Using PET-OMat-S in UPET, I vary the biaxial strain in the (100) plane until the density of MgTiGeO5 (Amm2) is 3.857 g/cm³ to within 0.010 g/cm³. For this, I am restricted to runs at 0, +1.5, +3 and +4.5 %.

At 0 % the result is 4.088 g/cm³.
The current value is too high, and stretching a crystal usually lowers its density. That points me to +1.5 %, which came out at 4.010 g/cm³.
The linear estimate from the last two runs is about +4.4 %. I used +4.5 %, the closest setting, and got 3.851 g/cm³.
Good enough: the result is within tolerance, and I made three runs in total.

Here are all the runs described above, in the order I made them.

```
strain (%)  density (g/cm³)
0                     4.088
1.5                   4.010
4.5                   3.851
```